# Finding a target bulk modulus among crystals that contain bismuth

This search looked among 13 crystals that contain bismuth for one with a bulk modulus of 59.53 GPa, within 4.00 GPa. Candidates were calculated one after another using PET-OMat-S in UPET. The mean nearest-neighbour distance of each candidate was known from earlier calculations and is listed below.

| candidate | structure | mean nearest-neighbour distance (Å) |
|---|---|---|
| NbBiO4 | Cmmm | 2.0688 |
| Ag2Bi2SeS3 | R-3m | 2.8192 |
| ScBiN2 | C2/m | 2.2796 |
| AlIn3BiAs3 | Amm2 | 2.6611 |
| SrTiNi2Bi2 | R3m | 2.6195 |
| Li4Mg3Bi | Im-3m | 2.9835 |
| InNi2Bi | Pmn2_1 | 2.6332 |
| AlGaBiP | P1 | 2.4963 |
| B8BiSb3As4 | I-4m2 | 2.1668 |
| Mg3Bi2 | P-3m1 | 2.9995 |
| RbBiO3 | cubic perovskite | 2.3491 |
| La2BiSb | R-3m | 3.2914 |
| SrSnBi2O6 | Fm-3m | 2.3664 |

For crystals that contain bismuth, earlier results indicated that the bulk modulus is mostly lower where the mean nearest-neighbour distance is larger. This was used to pick candidates. The search started from Mg3Bi2, which gave 38.60 GPa. This was too low, so a crystal with a smaller mean nearest-neighbour distance came next: Ag2Bi2SeS3, with a mean nearest-neighbour distance of 2.8192 Å. It gave 56.73 GPa. Ag2Bi2SeS3 met the target with 56.73 GPa, after two runs.